## Which of the crystals of space group Fm-3m meets a set mean nearest-neighbour distance

The aim was to find which of 12 crystals of space group Fm-3m had a mean nearest-neighbour distance of 2.7774 Å, within 0.0500 Å. The mean nearest-neighbour distance was calculated for one candidate at a time with r2SCAN in the unnamed code. Each candidate's mean atomic mass was available in advance and is tabulated here.

\begin{tabular}{lr}
\hline
candidate & mean atomic mass (u) \\
\hline
Cs2OsBr6 & 103.94 \\
Ca2AlRuO6 & 30.42 \\
ZrNiF6 & 32.99 \\
La2AlRuO6 & 50.19 \\
Ba2AlOsO6 & 58.79 \\
Cs2InBiBr6 & 106.90 \\
Ca3In & 58.76 \\
Cs2AlCuI6 & 111.77 \\
Ba2NaRuO6 & 49.47 \\
Mg2TaAlO6 & 35.25 \\
Ba2LiRuO6 & 47.87 \\
Hf3Sn & 163.55 \\
\hline
\end{tabular}

For crystals of space group Fm-3m, earlier results indicated that the mean nearest-neighbour distance was mostly larger when the mean atomic mass was higher. Candidates were picked on that basis.

The first calculation, for Ba2NaRuO6, returned 2.1234 Å.

The result lay below the target. The next candidate, Cs2InBiBr6, had a higher mean atomic mass (106.90 u) and gave 3.1446 Å.

Since the value exceeded the target, Ba2AlOsO6 was chosen for its lower mean atomic mass of 58.79 u. Its result was 2.1340 Å.

A straight line through the two latest results set the target near a mean atomic mass of 89.42 u, so Cs2OsBr6, at 103.94 u, was calculated next. It gave 2.7917 Å.

It matched 2.7774 Å within the tolerance, which identified it as the crystal looked for. The search took four runs.